# Shear strain between [100] and [010] as a means of fixing the minimum direct gap of Al6Sb3As2P (Cm)

This experiment determines, with PBEsol in GPAW 26.7.0, the shear strain between [100] and [010] at which Al6Sb3As2P (Cm) has a minimum direct gap within 0.01 eV of 0.35 eV. The protocol allows calculations at 0, +0.75, +1.5 and +2.25 % and at no intermediate or further settings.

The first run is made at 0 % and gives 0.41 eV. The first run used an end setting of the range and its result was too high, so only settings on one side remain. The next is +0.75 %, which gives 0.38 eV. The last two runs, joined by a straight line, place the target at about +1.50 %. At +1.5 %, the nearest setting available, the result is 0.35 eV. This meets the target of 0.35 eV: at +1.5 % the result is 0.35 eV, after three runs in all.